# Target mean nearest-neighbour distance of YCd4SbO4 (P4/mmm): scan over pressure

Calculations with PBEsol in SIESTA were run for YCd4SbO4 (P4/mmm) to find the pressure giving a mean nearest-neighbour distance of 2.280 Å, within 0.002 Å. Only the settings 0, 2.5, 5 and 7.5 GPa were accessible to the calculations.

We started at 2.5 GPa, which gave 2.304 Å. The result was too high, and it is known that pressure usually brings the atoms closer together. The search therefore moved to 7.5 GPa, which gave 2.280 Å. This was close enough to the target, and we stopped the search at that point.